Finding the biaxial strain in its plane that gives WTeSe (single layer) a target minimum direct gap

Goal of this workflow: a minimum direct gap of 1.49 eV (within 0.02 eV) for WTeSe (single layer), reached by adjusting the biaxial strain in its plane. Each run is an HSE06@PBE calculation in GPAW. The geometries going into these calculations come from a prior relaxation with PBE. Only the following settings are available for runs: 0, +1, +2 and +3 %.

We start at 0 % and get 1.81 eV. With the first run at the end of the range already too high, every remaining candidate lies on one side. The workflow picks +2 % and obtains 1.55 eV. We are getting closer but are not there yet, so we continue to +3 % and obtain 1.44 eV. This search finishes without a setting inside the tolerance. The target of 1.49 eV sits between the results of the neighbouring settings +2 % and +3 %. The better of the two is +3 %, giving 1.44 eV, and a straight line between them meets the target at roughly +2.5 %.